To locate the strain along [11-20] under uniaxial stress giving a volume per atom of 22.476 Å³ (within 0.010 Å³) for ZnHgS2 (P3m1), a series of Stillinger-Weber calculations was run in LAMMPS. The grid of settings comprised -2, -1, 0, +1 and +2 % only.

Starting at 0 %, we obtained 22.331 Å³. The run so far had given a value that was too low. The next setting, +1 %, was taken on the side indicated because stretching a crystal usually gives it more volume. It yielded 22.402 Å³.

According to a linear estimate based on the last two runs, the target lay at about +2.0 %. The next run was therefore made at +2 %, giving 22.472 Å³. This was within the tolerance, and the search ended.

In the order of execution, the runs described in this section were as follows.

```
strain (%)  volume per atom (Å³)
0                         22.331
1                         22.402
2                         22.472
```